At what biaxial strain in the (001) plane does the volume per atom of ZrHfTiSiO8 (I-4m2) reach 12.046 Å³, within 0.020 Å³? Calculations with CHGNet 0.3.0 in the chgnet package answer this. Runs are possible only at -0.8, 0, +0.8 and +1.6 %.

The first setting tried is 0 %. It yields 11.813 Å³.

Current value: too low. Because stretching a crystal usually gives it more volume, we move to +0.8 %. Result: 11.921 Å³.

A straight line through the last two runs reaches the target near +1.73 %. The nearest available setting is +1.6 %, which gives 12.042 Å³.

This is within the tolerance. The search ends.